## A search among crystals of space group P4/nmm for a chosen Fermi velocity

In this section I look among 9 crystals of space group P4/nmm for one whose Fermi velocity is 3.3 ×10⁵ m/s, to within 0.1 ×10⁵ m/s. Each candidate was calculated in turn with PBE, using SIESTA. Before these calculations, I relaxed the structures with a different method, PBEsol. The candidates and their known mean atomic masses are as follows.

```json
[
  {"candidate": "TiCu", "mean atomic mass (u)": 56},
  {"candidate": "TiAl", "mean atomic mass (u)": 37},
  {"candidate": "CoAg", "mean atomic mass (u)": 83},
  {"candidate": "TiCo", "mean atomic mass (u)": 53},
  {"candidate": "ZrAg", "mean atomic mass (u)": 100},
  {"candidate": "ZrCd", "mean atomic mass (u)": 102},
  {"candidate": "TiAg", "mean atomic mass (u)": 78},
  {"candidate": "TiRu", "mean atomic mass (u)": 74},
  {"candidate": "ZrCu", "mean atomic mass (u)": 77}
]
```

Among crystals of space group P4/nmm, a higher mean atomic mass has mostly gone together with a higher Fermi velocity in earlier results, and I let this guide my choice.

The first candidate is CoAg, with a Fermi velocity of 3.9 ×10⁵ m/s. As the value is too high, I went on to TiRu, whose mean atomic mass of 74 u is lower. The calculation gives 3.3 ×10⁵ m/s. This crystal is the one sought, and two runs were enough to find it.